At what biaxial strain in its plane does the electron affinity of MoO3 (single layer) reach 6.677 eV, within 0.010 eV? This is determined by calculations with PBEsol in Quantum ESPRESSO 7.5. Only the settings 0, +0.75, +1.5 and +3 % are available for runs.

At 0 %, the first calculation yields 6.815 eV.

Since the first run was made at an extreme setting and returned a value that was too high, the search can continue in one direction only. The next run used +0.75 % and gave 6.740 eV.

By a linear estimate from the last two runs, the target lies near +1.38 %. The closest available setting, +1.5 %, gives 6.677 eV.

This value meets the tolerance, and no further runs are needed.